Calculations with PBEsol in VASP are used to find which of 12 crystals that contain sulfur has an effective hole mass of 0.43 mₑ to within 0.02 mₑ, treating one candidate at a time. The following table gives, for each candidate, the band gap taken from earlier calculations.

| candidate | band gap (eV) |
|---|---|
| Mg2Zn2CdS5 (R3m) | 1.7 |
| Zn6Te3Se2S (P31m) | 0.4 |
| Rb2KNaS6 (Cm) | 1.3 |
| Ga3InS4 (Pm) | 1.7 |
| MgCd3Se2S2 (R3m) | 0.8 |
| MgCd2HgS4 (P3m1) | 0.7 |
| Cd4Pb4SeS7 (Cm) | 1.3 |
| Mg2Zn2Te2SeS (Pm) | 1.1 |
| MgCdSeS (Cm) | 1.5 |
| Cd3Te2S (I-4m2) | 0.5 |
| Sn4Se5S3 (P1) | 1.2 |
| La8TeSe2SO8 (C2/m) | 2.1 |

Among crystals that contain sulfur, earlier results indicate that a larger band gap mostly goes with a larger effective hole mass. The search uses this as a guide.

The first calculation concerns La8TeSe2SO8. Its effective hole mass comes out at 0.81 mₑ. Since the value exceeds the target, the next candidate should have a smaller band gap. The calculation for Mg2Zn2CdS5, whose band gap is 1.7 eV, gives 0.56 mₑ. Joining the last two results by a straight line places the target near a band gap of 1.5 eV. Among the candidates left, MgCdSeS (1.5 eV) is the closest, and its calculation yields 0.43 mₑ. The result matches the target of 0.43 mₑ within the tolerance, so this crystal is the one sought, found after three runs.